Finding the pressure at which GeSnPb4 (P3m1) reaches a target volume per atom

Here is how I found the pressure at which GeSnPb4 (P3m1) has a volume per atom of 36.51 Å³, to within 0.07 Å³. All runs were done with r2SCAN in the unnamed code. The settings open to us are 0, 0.5, 1 and 1.5 GPa, and no other values can be run.

The first setting was 0 GPa, with a result of 37.53 Å³. Since the value was too high and pressure lowers the volume per atom, the sensible next step was 1 GPa. It gave 36.51 Å³. Since this lies within the tolerance, the search was complete after two runs.